Among 13 crystals that contain aluminium, I wanted one with a shear modulus of 33.65 GPa, to within 2.00 GPa. The shear modulus was calculated with PBE in VASP for one candidate at a time.

I collected the volume per atom of the candidates from earlier calculations in this table:

| candidate | volume per atom (Å³) |
|---|---|
| Al5As4P (R3m) | 22.983 |
| AlN (NiAs type) | 8.612 |
| Al2Ga4As3P3 (P3m1) | 22.227 |
| ScAlCu2O4 (P-3m1) | 11.694 |
| InAlN2 (Pmn2_1) | 13.077 |
| Al4SbAsP2 (R3m) | 23.669 |
| YAl3 (Cu3Au type) | 19.309 |
| Al4GaSbAs4 (R3m) | 24.876 |
| Al4As3P (Cm) | 22.833 |
| Al4GaAs2P3 (Imm2) | 21.899 |
| Al3GaSb3P (Amm2) | 27.562 |
| Al3AsP2 (P3m1) | 21.717 |
| Al4Sb2AsP (P-42m) | 25.965 |

For crystals that contain aluminium, earlier results point to a pattern: a larger volume per atom usually comes with a lower shear modulus. That is what I went by here.

The search starts at Al4As3P, whose shear modulus is 41.58 GPa. That is too high, so next is a crystal with a larger volume per atom: Al4SbAsP2, with 23.669 Å³. It gives 39.17 GPa. To bring the value down I chose Al4GaSbAs4, with a larger volume per atom (24.876 Å³). It gives 36.78 GPa. The linear estimate from the last two points gives a volume per atom of about 26.457 Å³. Of the remaining crystals, Al4Sb2AsP comes closest at 25.965 Å³, with 34.78 GPa. That matches the target of 33.65 GPa within the tolerance, so this crystal is the one, found after four runs.